Tuning the change in volume per atom of Sr2ZrTiO6 (Pmm2) by pressure

The aim is to find the pressure at which Sr2ZrTiO6 (Pmm2) has a change in volume per atom of -3.188 %, within 0.200 %. Method: r2SCAN in VASP. The search is limited to 2, 4, 6 and 8 GPa, as runs at other settings are not possible.

A run at 8 GPa yields -4.615 %.
Starting at the extreme setting left a value that is too low. Every remaining setting lies on one side. The next run uses 4 GPa and gives -2.477 %.
The last two results, joined by a straight line, hit the target at about 5.3 GPa. A run at 6 GPa, the nearest setting, gives -3.592 %.
No available setting reaches -3.188 % within the tolerance. The results for 4 GPa and 6 GPa, which are neighbours, enclose it. Of these, 6 GPa is closer, giving -3.592 %. Drawing a straight line between them, the target is met near 5.3 GPa.